### Target band gap within crystals that contain magnesium

This search goes through 12 crystals that contain magnesium looking for a band gap of 1.711 eV (tolerance 0.080 eV). Each candidate is calculated on its own, using PBEsol in GPAW 26.7.0. All geometries had been relaxed with r2SCAN before this step.

Here is the mean atomic mass for every candidate, known before the search:

| candidate | mean atomic mass (u) |
|---|---|
| Mg2Zn3O5 (Imm2) | 32.47 |
| BaMgI2F2 (Cm) | 75.57 |
| MgZnHgTe3 (Imm2) | 112.18 |
| MgZnHgTe3 (Cm) | 112.18 |
| Mg3ZnSi2Ge2O12 (P1) | 26.59 |
| MgZn2S3 (Imm2) | 41.87 |
| SrMgTe2 (R-3m) | 91.78 |
| MgZn2S3 (Cm) | 41.87 |
| MgTe (rock salt) | 75.95 |
| MgCd2Te2Se (Cm) | 97.22 |
| Mg5CdTe6 (P31m) | 83.29 |
| Mg2TeSe (P-4m2) | 63.80 |

Earlier work on crystals that contain magnesium suggests a rule of thumb: where the mean atomic mass is higher, the band gap is mostly smaller. We follow it here.

Starting with Mg3ZnSi2Ge2O12: 3.050 eV. Too high, so we chose BaMgI2F2, with a higher mean atomic mass of 75.57 u. It gives 2.525 eV. The last result is above the target, so the search moves to a higher mean atomic mass. MgCd2Te2Se, with 97.22 u, gives 0.925 eV. The linear estimate points to a mean atomic mass of about 86.58 u. Closest among the rest is Mg5CdTe6, with 83.29 u. Result: 1.921 eV. Going by a linear estimate, the target sits at a mean atomic mass of about 86.23 u. We ran SrMgTe2 (91.78 u), the closest left, and got 1.752 eV. This one fits 1.711 eV within the tolerance, so the search ends here after five runs.